Target mean nearest-neighbour distance: 2.518 Å, within 0.030 Å. Candidates: 11 crystals that contain gallium. Calculated one by one, PET-OMat-S, UPET.

Candidates and their mean atomic mass, known in advance:

```
candidate           mean atomic mass (u)
Ga5As4P (I-4)                       67.9
Al2GaAs2N (P3m1)                    47.9
GaNi2Cu2Ag3 (Pmmm)                  79.7
YGa3N4 (P3m1)                       44.3
AlGa5Bi6 (Cm)                      135.8
LuGa3 (Cu3Au type)                  96.0
ScAlGa2In2N6 (Cm)                   43.8
Ga4As3N (I-42m)                     64.7
GaFe2N (P2_1)                       48.9
Al3Ga3AsP5 (P1)                     43.3
Ga3AlAs4 (P3m1)                     67.0
```

For crystals that contain gallium, a higher mean atomic mass mostly goes with a larger mean nearest-neighbour distance. That is from earlier results. We use it to pick the next candidate. First candidate: GaFe2N. Mean nearest-neighbour distance: 1.991 Å. Under target, so higher mean atomic mass next. Candidate LuGa3, mean atomic mass 96.0 u. Result: 2.990 Å. From the last two results, a straight line points to a mean atomic mass of about 73.7 u. Ran Ga5As4P (67.9 u): 2.442 Å. Too low a result points to a higher mean atomic mass, and GaNi2Cu2Ag3, at 79.7 u, is calculated next, yielding 2.612 Å. End of search. Going by the results and the rule used, the mean atomic mass we want is between 67.9 u and 79.7 u. No candidate left to try is in that window. Nearest so far: Ga5As4P (2.442 Å).